Among 11 crystals that contain aluminium, one with a maximum atomic spin moment of 0.71 μB (tolerance 0.02 μB) is sought. The maximum atomic spin moment is calculated candidate by candidate using BLYP in SIESTA. All structures used here had previously been relaxed with PBE. For reference, the table below lists the density of states near the Fermi level of every candidate from previous calculations.

| candidate | DOS within 0.2 eV of the Fermi level (states/eV per atom) |
|---|---|
| TiAlCoNi (P4mm) | 0.86 |
| TiAlP2 (P-4m2) | 0.85 |
| TiAl2Ni (I4/mmm) | 1.03 |
| Al2CoNi (P4/mmm) | 0.51 |
| V3AlO6 (R3) | 0.68 |
| Al2CoCu (P4/mmm) | 0.41 |
| TiAlSb2 (P-4m2) | 0.97 |
| AlCo2Ir (P4/mmm) | 1.00 |
| TiAlAs2 (P-4m2) | 0.86 |
| Al2CoPt (P4/mmm) | 0.36 |
| Al2CoIr (P4/mmm) | 0.31 |

For crystals that contain aluminium, previous results suggest that the maximum atomic spin moment is mostly larger when the density of states near the Fermi level is higher, and the candidates are chosen with this in mind.

Starting with TiAlSb2, the result is 0.94 μB.

Too high, so TiAlP2 is chosen next for its lower density of states near the Fermi level of 0.85 states/eV per atom. Its result is 0.69 μB.

The search ends with TiAlP2, whose value of 0.69 μB meets the target of 0.71 μB. In total, two runs were made.